At which thickness of a hydrogen-capped film with (11-20) faces does the minimum direct gap of SiGe (P-3m1) come to 2.804 eV, within 0.080 eV? Runs with PBE in VASP 6.6.1 were made to find out. The set of settings was fixed in advance at 4, 5.9, 7.9 and 9.9 Å, so runs could be made at these values only.

A first run at 5.9 Å gave 2.196 eV. Too low so far. One run alone could not show the direction, and a second was made at 7.9 Å, with 1.652 eV. The step had led away from the target, and a run on the other side at 4 Å gave 2.858 eV. This was within the tolerance, and the search ended after three runs.